Target: a Fermi velocity of 2.44 ×10⁵ m/s for MnFeCo2 (P2/m), within 0.02 ×10⁵ m/s. I vary the biaxial strain in the (010) plane and calculate with PBEsol, using VASP. I can only run the calculation at -1.2, 0, +1.2 and +2.4 %.

I start at 0 %. It gives 2.32 ×10⁵ m/s. Below the target. To find the direction, I add a run at +2.4 %. It gives 2.54 ×10⁵ m/s.

A linear estimate gives about +1.3 %. I take +1.2 %, the nearest setting, and get 2.44 ×10⁵ m/s. This is close enough to 2.44 ×10⁵ m/s. The search ends after three runs.